# A target band gap among sheets that contain phosphorus

Which of 13 sheets that contain phosphorus has a band gap of 1.53 eV, within 0.06 eV? To find out, we run PBE calculations in GPAW 26.7.0, one candidate per run.

From earlier calculations we already know the mean nearest-neighbour distance of each candidate:

<table>
<tr><th>candidate</th><th>mean nearest-neighbour distance (Å)</th></tr>
<tr><td>WMo3P4Br4</td><td>2.5055</td></tr>
<tr><td>HfMnPTe2</td><td>2.6329</td></tr>
<tr><td>WPI</td><td>2.5773</td></tr>
<tr><td>Fe2AsPTe6</td><td>2.5071</td></tr>
<tr><td>CrPTe4</td><td>2.5429</td></tr>
<tr><td>ZnSnPCl</td><td>2.5928</td></tr>
<tr><td>P2Te2S</td><td>2.6583</td></tr>
<tr><td>ZrTiPTe2</td><td>2.6669</td></tr>
<tr><td>AgBiP2Se6</td><td>2.3496</td></tr>
<tr><td>SiP</td><td>2.2825</td></tr>
<tr><td>In2PBr</td><td>2.6818</td></tr>
<tr><td>TaNbIn2P4Cl4</td><td>2.4904</td></tr>
<tr><td>AgBiP2Te6</td><td>2.5517</td></tr>
</table>

Here is what guides the choice: among sheets that contain phosphorus, a larger mean nearest-neighbour distance mostly goes with a smaller band gap, going by earlier results. Starting with WMo3P4Br4, we get a band gap of 0.26 eV. This undershoots. The search turns to SiP, whose mean nearest-neighbour distance is smaller at 2.2825 Å. The result is 1.90 eV. Taking a straight line through the last two results, the target lands at a mean nearest-neighbour distance near 2.3328 Å, so we try AgBiP2Se6, at 2.3496 Å, and get 1.42 eV. So this is where the search ends up after three runs. From the results so far and the rule we used to steer it, the crystal we want should have a mean nearest-neighbour distance between 2.2825 Å and 2.3496 Å, with 1.53 eV as the goal. None of the candidates we haven't tried yet falls inside that range. The closest result was for AgBiP2Se6, at 1.42 eV.